There are 10 crystals that contain lithium to choose from. The aim is a band gap of 2.8 eV, within 0.2 eV. Candidates are calculated one after the other with optB88-vdW in CP2K 2026.2.

The table gives the mean atomic mass of each candidate. These values are known in advance.

\begin{tabular}{lr}
\hline
candidate & mean atomic mass (u) \\
\hline
LiAg2PS4 (I-42m) & 47.74 \\
LiAgCl2 (R3m) & 46.43 \\
LiNbO3 (R-3) & 29.57 \\
NaLiBrCl (R3m) & 36.32 \\
LiIO3 (P6\_3) & 36.37 \\
LiScI2N2 (P2\_1/c) & 55.62 \\
Li2Pt (P6\_3/mmc) & 69.65 \\
LiH (rock salt) & 3.97 \\
K3LiF4 (Pm-3m) & 25.03 \\
SrLi2SnS4 (I-42m) & 43.56 \\
\hline
\end{tabular}

Earlier results suggest a rule that holds for crystals that contain lithium. Where the mean atomic mass is higher, the band gap is mostly smaller. We follow this rule in choosing candidates. The search starts with NaLiBrCl, which gives 4.5 eV. The value is too high. A higher mean atomic mass is called for, so LiScI2N2 comes next (55.62 u). The result is 0.0 eV. On a linear estimate, the target corresponds to a mean atomic mass of about 43.61 u. The nearest remaining candidate is SrLi2SnS4, with a mean atomic mass of 43.56 u. It yields 2.4 eV. The value is too low. A lower mean atomic mass is called for, so LiIO3 comes next (36.37 u). The result is 2.5 eV. This search closes without a result after four runs. Its guiding rule and the values found so far point to a mean atomic mass above 36.32 u and below 36.37 u. No candidate left untried lies in that window. The best approach was 2.5 eV, for LiIO3.